### Tuning the density of ZrWMo (Imma) by biaxial strain in the (001) plane

We look for the biaxial strain in the (001) plane that brings the density of ZrWMo (Imma) to 10.98 g/cm³, to within 0.01 g/cm³, with MACE-MPA-0 calculations run in MACE 0.3.16. The available settings are -0.5, 0, +0.5 and +1 %, and no others.

The run at 0 % comes first and returns 11.08 g/cm³. The value so far is too high. Since stretching a crystal usually lowers its density, the next setting is +0.5 %, which gives 11.03 g/cm³. A straight line through the last two results points to roughly +1.00 %. We take +1 %, the nearest setting available, and get 10.98 g/cm³. The result is close enough to 10.98 g/cm³, and the search ends here.